Calculations with MACE-MPA-0 in MACE are used to establish the strain along [001] under uniaxial stress that gives HfTi2CN2 (I4/mmm) a density of 8.374 g/cm³, to within 0.010 g/cm³. Runs are limited to the following settings: -4.5, -3, -1.5 and 0 %.

At 0 %, a value of 8.223 g/cm³ is obtained. So far the value is too low. It is known that stretching a crystal usually lowers its density, and the search is therefore moved to -1.5 %, where 8.302 g/cm³ results. From a straight line through the two latest points, the target is expected at about -2.9 %. A run at -3 %, the nearest possible setting, gives 8.380 g/cm³. Agreement with the target within the tolerance is reached, and the search is closed, three runs having been made.